The aim here is to find the strain along [001] under uniaxial stress that gives Al4As3PO16 (I-4) a minimum direct gap of 4.429 eV within 0.005 eV. All calculations were done with PBE in GPAW 26.7.0. Only -3, -1.5, 0, +1.5 and +3 % can be used as settings.

At 0 %, the first calculation yields 4.407 eV. The first result lies below the target. To find out which way to go, I made a second run at +1.5 % and obtained 4.377 eV.

A straight line through the last two runs reaches the target at about -1.1 %. The nearest available setting is -1.5 %, which gives 4.430 eV. This is within the tolerance of the target, so I stopped the search here.